The question here is which share of Cu replaced by Mg brings the lattice parameter c of Al2Cu (I4/mcm) to 4.794 Å, with a tolerance of 0.006 Å. The runs were done with r2SCAN in the unnamed code. The set of possible settings is limited to 0, 6.25, 12.5 and 25 %.

The first run, at 25 %, gives 4.920 Å.

Starting from an extreme setting gave a value that is too high. That leaves settings on one side only, and the next run, with 12.5 %, gives 4.870 Å.

The step helped but did not go far enough. At 6.25 %, further along, the result is 4.791 Å.

This result is close enough to 4.794 Å, so we stop here.

By interpolation, the setting for exactly 4.794 Å is about 6.49 %.